Finding the shear strain between [0001] and [1-100] that gives GeSnTeSe (R3m) a chosen minimum direct gap

We look for the shear strain between [0001] and [1-100] at which the minimum direct gap of GeSnTeSe (R3m) reaches 0.417 eV within 0.007 eV, and answer this with PBEsol calculations in GPAW 26.7.0. The crystal structures come from an earlier relaxation with PBE. Only the settings 0, +1.12, +2.25 and +3.38 % are open to calculation.

A first calculation at +3.38 % gives 0.269 eV. A first result below the target at the outermost setting leaves only one direction open. The search therefore turns to +2.25 % and finds 0.315 eV. A straight line through the last two runs reaches the target at about −0.3 %. The nearest available setting is 0 %, and it gives 0.416 eV. The result meets the target within the tolerance, and the search stops after three runs.

For reference, the table below collects every run from the preceding paragraphs in chronological order.

```
strain (%)  minimum direct gap (eV)
3.38                          0.269
2.25                          0.315
0                             0.416
```